### Target density among crystals that contain cobalt

Using PBE in VASP, we look through 13 crystals that contain cobalt one by one for a density of 5.90 g/cm³, within 0.30 g/cm³.

For every candidate, the mean atomic mass is known in advance and is listed below.

```
candidate	structure	mean atomic mass (u)
FeCo	P2_1/m	57.39
Fe3Co2Pt	P4/mmm	80.08
Al3Co	R-3m	34.97
ZrCoPt2Si4	Pm	81.58
TiTaAlCo	Pmmm	78.68
CoAgAu2Sn4	P2/m	129.45
Co3B	P-3m1	46.90
MnCoRh6	P-6m2	91.42
Mn2CoNi	P2/m	56.88
KNaCoF4	I4mm	28.14
MgZn3CoO5	Imm2	35.94
Co2Ni2PtSi3	Pm	64.32
CoRu	Cmme	80.00
```

In earlier work on crystals that contain cobalt, the density has generally been higher where the mean atomic mass is higher, so we pick candidates with that in mind. We start with Co2Ni2PtSi3, which gives 8.59 g/cm³. Too high, then, so we look for a lower mean atomic mass and pick Al3Co (34.97 u). The result is 4.04 g/cm³. The linear estimate from the last two results is a mean atomic mass of about 46.97 u. The closest remaining candidate is Co3B, at 46.90 u, which gives 8.15 g/cm³. From a straight line through the last two results, the mean atomic mass we want is about 40.37 u. The nearest remaining candidate is MgZn3CoO5 (35.94 u), giving 5.99 g/cm³. That makes this the crystal we were after, and the search is complete.